Screening films that contain oxygen for a target electron affinity

Goal: find which of 14 films that contain oxygen has an electron affinity of 5.061 eV, within 0.200 eV. We calculate the electron affinity one candidate at a time with PBE in the unnamed code.

The table lists the band gap of every candidate, taken from earlier calculations.

| candidate | crystal structure | film | band gap (eV) |
|---|---|---|---|
| Cu2P2O7(110) | C2/m | 5.2 Å | 0.31 |
| InHO2(100) | Pmn2_1 | 6.7 Å | 1.60 |
| HfGeO4(100) | Cmmm | 9.9 Å | 0.60 |
| LiNbO3(10-11) | R-3 | 4.3 Å | 3.22 |
| Mg2Zn8S5O5(11-20) | – | 8 Å, O at the surface | 1.73 |
| HfSnO4(010) | Cmmm | 13.8 Å | 1.72 |
| SiO2(110) | rutile | 12.0 Å | 3.93 |
| Y2Si2O7(110) | C2/m | 10.8 Å | 4.22 |
| CO2(001) | P4_12_12 | 16.9 Å | 5.62 |
| Li2Nb2SeO5(10-11) | – | 9 Å, Se at the surface | 2.11 |
| ScAlO3(11-20) | R3c | 10.2 Å | 3.91 |
| SrCaTi2O6(100) | I-42m | 8.2 Å | 2.43 |
| AgReO4(001) | I4_1/a | 5.8 Å | 2.47 |
| In2MoO6(001) | P4_2/mnm | 4.8 Å | 0.94 |

For films that contain oxygen, earlier results link a larger band gap to a smaller electron affinity in most cases. That guides which candidate comes next.

Starting candidate CO2(001). Result: 3.543 eV. Since the value is too low, we try SiO2(110), which has a smaller band gap (3.93 eV). Result: 4.031 eV. From the last two results, a straight line places the target at a band gap of about 0.36 eV. Cu2P2O7(110), with 0.31 eV, lies closest and yields 6.692 eV. We fit a straight line to the last two results and find a band gap of about 2.53 eV. Among the rest, AgReO4(001) (2.47 eV) is nearest. It gives 5.005 eV. This is the crystal we want, and the search ends.